We searched 11 sheets that contain sulfur for an electron affinity of 4.524 eV within 0.060 eV, running r2SCAN+rVV10 in VASP on one candidate at a time. Before these calculations, the crystal structures were relaxed with PBE+D3(BJ). Earlier calculations had given the band gap for every candidate, as listed below.

```
candidate	form	band gap (eV)
MnS2	single layer	0.788
Al2SeS	2 layers	1.972
HfSn2S6	2 layers	1.290
Mo2Se3S	2 layers	1.105
NiPS3	single layer	0.773
ZrSnSe3S	single layer	1.064
InS	parallel, S over S	1.983
Ga2SeS	4 layers	1.845
WMoS4	single layer	1.925
ZrHfS4	single layer	1.421
ZnPS3	2 layers	2.677
```

In earlier results for sheets that contain sulfur, the electron affinity was mostly smaller when the band gap was larger. The candidates were chosen with this in mind. We started with HfSn2S6, which gave 5.858 eV. The result was above the target, so ZnPS3 came next, at a larger band gap of 2.677 eV. It gave 3.626 eV. A linear estimate from the last two results gave a band gap of about 2.119 eV. The closest remaining candidate was InS (1.983 eV), which gave 4.502 eV. With this result the crystal was identified, and the search was complete.